Among 13 crystals of space group R3m that contain phosphorus, the one with a density of 3.5 g/cm³, within 0.1 g/cm³, was sought. The density was calculated for one candidate at a time with PET-OMat-S in UPET.

Known values of mean atomic mass for the candidates are given in the table.

| candidate | mean atomic mass (u) |
|---|---|
| Ga2In2Sb3P | 95.7 |
| Al2Ga2InP5 | 46.3 |
| ZnAlPS | 38.8 |
| Ga4SbAs2P | 72.7 |
| AlIn3As2P2 | 72.9 |
| B4Sb2PN | 41.5 |
| CdGeP2 | 61.7 |
| Al4SbAs2P | 51.3 |
| ScB4P5 | 24.3 |
| Ga5In2P7 | 56.8 |
| In4SbAs2P | 95.2 |
| Al5Sb2P3 | 47.1 |
| Zr2Co2SbP | 75.5 |

In the search, use was made of the tendency, seen in earlier results for crystals of space group R3m that contain phosphorus, of a higher mean atomic mass to go mostly with a higher density. The first candidate is ScB4P5, whose density was calculated as 3.0 g/cm³. This result is too low, so a candidate with a higher mean atomic mass was taken next: ZnAlPS, with a mean atomic mass of 38.8 u. It gave 3.1 g/cm³. A crystal with a higher mean atomic mass was needed after this low value, and Al2Ga2InP5, at 46.3 u, was calculated, giving 3.5 g/cm³. With this, the sought crystal was found after three runs in total.